We look for the pressure at which TaVO5 (Pm) has a density of 6.634 g/cm³, within 0.030 g/cm³. All runs use LDA in VASP. At present, runs can be done only at 0, 3, 6 and 9 GPa.

The first run, at 3 GPa, gives 6.393 g/cm³.

So far the result is too low, and pressure raises the density. The search therefore moves to 9 GPa, giving 6.794 g/cm³.

A straight line through the last two results meets the target at about 6.6 GPa, so we run at the nearest available setting, 6 GPa, and get 6.625 g/cm³.

The result meets the target of 6.634 g/cm³ within tolerance, and the search is complete.